At what pressure does the mean nearest-neighbour distance of HgTe (zinc blende) reach 2.846 Å, to within 0.005 Å? This is answered with a series of PBE calculations in VASP 6.6.1. Calculations can be carried out only at 0, 1, 2, 3 and 4 GPa, so any answer is restricted to these settings.

The search begins with a run at 0 GPa. The result is 2.882 Å. Because pressure usually brings the atoms closer together and the current value is too high, the workflow selects 1 GPa as the next setting. It returns 2.856 Å. The last step went the right way but not far enough, so the next run is at 3 GPa. It gives 2.813 Å. Since 1 GPa and 3 GPa bracket the target, 2 GPa is tried next and gives 2.833 Å. No setting meets the tolerance. The target of 2.846 Å lies between the results for the neighbouring settings 1 GPa and 2 GPa, but neither is close enough. The nearer is 1 GPa, at 2.856 Å. A straight line between the two results reaches the target at about 1.4 GPa.